Identifying a crystal with a given shear modulus among crystals that contain antimony

Using PET-OMat-S in UPET, we calculate the shear modulus of 15 crystals that contain antimony one by one until a value of 100.4 GPa, within 2.0 GPa, is found. Earlier calculations provide the mean nearest-neighbour distance for every candidate. These values are collected below.

| candidate | structure | mean nearest-neighbour distance (Å) |
|---|---|---|
| TlSbTe2 | R-3m | 3.20 |
| Al2Ga3Sb3AsP | Cm | 2.52 |
| AlGa2InSb4 | Pc | 2.71 |
| Al2Ga3In3Sb8 | P3m1 | 2.74 |
| FeCoSb4 | Fdd2 | 2.56 |
| GaIn7Sb7As | Cm | 2.78 |
| GaBSbAs | Pmm2 | 2.31 |
| Al3GaB2Sb6 | P31m | 2.47 |
| Sb2Te2Se | Pm | 2.95 |
| Al3InSb3As | Cm | 2.62 |
| Si3Sb4 | I-43d | 2.64 |
| BaSrVSbO6 | F-43m | 2.19 |
| Li2TaSbO6 | R-3 | 1.98 |
| Ag12Sn3Sb | Fmm2 | 2.98 |
| ZnSbS | Pnma | 2.49 |

Earlier results for crystals that contain antimony show that those with a larger mean nearest-neighbour distance mostly have a lower shear modulus. This tendency guides the choice among the candidates. For TlSbTe2, the first candidate, the shear modulus comes out as 13.0 GPa. Since the result is too low, the next candidate should have a smaller mean nearest-neighbour distance. We choose BaSrVSbO6, with 2.19 Å, and obtain 53.1 GPa. Because this is too low, the search moves to Li2TaSbO6, a crystal with a smaller mean nearest-neighbour distance of 1.98 Å. Its result is 100.7 GPa. The result for Li2TaSbO6, 100.7 GPa, is within the tolerance, which completes the search after three runs.